# GaInSbAs (P2): extinction coefficient at 193 nm against share of In replaced by Al

The share of In replaced by Al giving GaInSbAs (P2) an extinction coefficient at 193 nm of 2.320 (within 0.010) is sought. Each run uses PBEsol in VASP 6.6.1. Runs are available only at 0, 33.3, 66.7 and 100 %.

First run at 33.3 % gives 2.286.

Below target, direction unknown from one point. Second run at 66.7 % gives 2.343.

Result: no setting qualifies. Closest is 66.7 % with 2.343. The target of 2.320 lies between the values for 33.3 % and 66.7 %, two neighbouring settings, and interpolating linearly between them places it at about 53 %.